One at a time, 14 films with (110) faces are calculated with HSE06@PBE in GPAW until one has an electron affinity of 4.2 eV, within 0.1 eV. Crystal structures were relaxed with PBEsol before these calculations. From earlier calculations, the candidates have the following values of band gap.

| candidate | crystal structure | film | band gap (eV) |
|---|---|---|---|
| MgF2(110) | rutile | 9.8 Å | 8.125 |
| GaN(110) | zinc blende | 6.4 Å | 2.820 |
| GaPO4(110) | C222_1 | 9.9 Å | 5.811 |
| Li3Al3Cl2F10(110) | – | 9 Å, Cl at the surface | 6.781 |
| HfO2(110) | I4_1/amd | 7.0 Å | 5.093 |
| Rb2Se3(110) | Cmc2_1 | 18.7 Å | 1.596 |
| Hf3Sn3Se2S10(110) | – | 8 Å, Se at the surface | 1.640 |
| ZnS(110) | zinc blende | 3.8 Å | 3.995 |
| NbGaO4(110) | C2/m | 10.8 Å | 5.385 |
| AlP(110) | zinc blende | 11.6 Å | 1.948 |
| Zn3TeSe2(110) | – | 12 Å, Te at the surface | 2.270 |
| Cs2SnI4Br2(110) | Imm2 | 6.6 Å | 1.588 |
| ZnSe(110) | zinc blende | 10.0 Å | 2.806 |
| Rb2IBr(110) | P4/mmm | 14.2 Å | 5.025 |

Earlier results suggest a rule for films with (110) faces. Those with a larger band gap mostly show a smaller electron affinity, and the next candidate is picked accordingly.

ZnSe(110) is calculated first and gives 3.5 eV. Since the value is too low, Cs2SnI4Br2(110) is chosen for its smaller band gap of 1.588 eV. Its result is 4.7 eV. Joining the last two points with a straight line gives a band gap near 2.095 eV. AlP(110), with 1.948 eV, is nearest among the rest and gives 4.3 eV. Having found the crystal that meets the target, the search stops after three runs.